### Finding the share of C replaced by Si at which C (diamond) reaches a target lattice parameter a

The question is which share of C replaced by Si gives C (diamond) a lattice parameter a of 5.22 Å, with a tolerance of 0.09 Å. PBEsol calculations in SIESTA 5.4.2 settle it. The available settings are 0, 50, 87.5 and 100 %. No other setting can be run.

First, 50 %: the run gives 4.38 Å. The value is too low. One run gives no direction, so the next run is at 0 %, giving 3.57 Å. Since the last step went the wrong way, the next run is at 87.5 %, on the opposite side. It gives 5.18 Å. That result is within the tolerance, and the search stops after three runs.